I looked for the biaxial strain in the (001) plane at which AsSI (Pnma) has a volume per atom of 26.740 Å³, allowing 0.070 Å³ either way, and used rev-vdW-DF2 in VASP for every run. The available settings are -2, -1, 0, +1 and +2 %. No runs are possible between or beyond these values.

At 0 %, the first run gave 27.062 Å³. The value so far is too high. Since stretching a crystal usually gives it more volume, I moved to -2 %, which gave 26.416 Å³.

A linear estimate from the last two runs points to about -1.0 %. I used -1 %, the closest available setting, and it gave 26.736 Å³. Since this lies within the tolerance, no further runs were needed. The search took three runs in total.